The following question is considered: at which shear strain between [001] and [110] is a minimum direct gap of 4.751 eV obtained for Mg2SiO4 (spinel), within 0.008 eV? It is answered by calculations with PBE in the unnamed code. The settings open to calculation are restricted to 0, +1.8, +3.6 and +5.4 %.

At +5.4 %, the first run yields 4.615 eV. A value that is too low was obtained in the first run, which used the end point of the range of settings. The remaining settings all lie on one side of it, and +3.6 % is taken next. It gives 4.696 eV.

A linear estimate from the last two runs places the target at about +2.4 %. The run is therefore made at +1.8 %, the nearest available setting, and yields 4.751 eV. The deviation from the target of 4.751 eV is within the tolerance, so the search stops here, after three runs in all.